To find a bulk modulus of 145.4 GPa, within 5.0 GPa, among 12 crystals of space group P6_3/mmc that contain gold, I ran PBEsol calculations in VASP 6.6.1 for one candidate after another.

For each candidate, the formation energy from earlier calculations is as follows.

\begin{tabular}{lr}
\hline
candidate & formation energy (eV/atom) \\
\hline
BaAuBi & -0.8026 \\
TiAlAu & -0.5462 \\
GaAuO2 & -1.2484 \\
LiAuGe & -0.3972 \\
NaAuTe & -0.4877 \\
KAuTe & -0.6261 \\
YAuO2 & -2.3053 \\
InAuTe & -0.0493 \\
YGaAu & -0.8516 \\
ScAuO2 & -2.2838 \\
AlAuS2 & -0.7433 \\
LiAuSn & -0.4641 \\
\hline
\end{tabular}

Among crystals of space group P6_3/mmc that contain gold, a higher formation energy has generally gone together with a lower bulk modulus in earlier results. The selection here is guided accordingly.

1. For the first candidate, NaAuTe, the bulk modulus comes out as 36.3 GPa.
2. The value is too low. Moving to a lower formation energy, the next candidate was ScAuO2, with −2.2838 eV/atom, and it gave 150.1 GPa.

This is the crystal in question, and the search ends after two runs.